At which pressure does the lattice parameter c of NiAuSi4 (P4/mmm) come to 6.160 Å, within 0.002 Å? I tried to answer this with PBE calculations in Quantum ESPRESSO 7.5. The settings available to me were limited to 0, 1.5, 3, 4.5 and 6 GPa.

I began with 0 GPa, which gives 6.207 Å.
So far the value was too high. It is well established that pressure usually shortens the lattice parameters, so the next setting to try was 3 GPa, and it gave 6.187 Å.
The linear estimate from the last two runs is about 7.1 GPa. The nearest setting I can use is 6 GPa, which gives 6.161 Å.
Since this is within the tolerance, there was no need for another run.